Pressure required for a given volume per atom of RbYS2 (R-3m)

The aim is to find the pressure at which the volume per atom of RbYS2 (R-3m) reaches 25.12 Å³, within 0.04 Å³. This is determined by calculations with LDA in SIESTA. The runs are restricted to the settings 0, 0.5, 1 and 2 GPa.

The search was started at 0 GPa, where a value of 25.59 Å³ was obtained.

Because pressure lowers the volume per atom, a result that is too high indicates on which side the next setting lies. 1 GPa was therefore run, giving 25.13 Å³. With this result inside the tolerance, the search was concluded after two runs.